Using r2SCAN in VASP, the minimum optical phonon frequency of 14 crystals of three elements is calculated one at a time until one comes to 211 cm⁻¹, within 6 cm⁻¹.

Here is the bulk modulus of each candidate, as known from earlier calculations:

```
candidate	bulk modulus (GPa)
AlInAs2 (P3m1)	65.9
Si3GeO8 (Cmmm)	296.1
GaAgO2 (R-3m)	161.4
KMgF3 (cubic perovskite)	80.8
InCuSe2 (P-4m2)	62.0
Zr2CN (P4/mmm)	248.6
Sr2CuO3 (Immm)	107.9
MgGeN2 (R3m)	147.5
MgHgS2 (P-4m2)	59.2
Cs2PdF6 (Fm-3m)	18.6
K2PtCl4 (P4/mmm)	15.6
ScNbO4 (P2/c)	179.6
Cd2GeO4 (I-42d)	83.6
Si6GeSn (R3m)	84.5
```

Among crystals of three elements, a higher bulk modulus has mostly gone with a higher minimum optical phonon frequency in earlier results. That helped decide which candidate to try.

1. The first candidate was K2PtCl4, with a minimum optical phonon frequency of 89 cm⁻¹.
2. Too low, so the search moved to a higher bulk modulus. The next candidate, ScNbO4 with 179.6 GPa, gave 140 cm⁻¹.
3. Since the result is below the target, I moved to a higher bulk modulus and took Si3GeO8 (296.1 GPa), which gave 216 cm⁻¹.

That matches the target of 211 cm⁻¹ within the tolerance, so this is the crystal I was looking for. It took three runs to find it.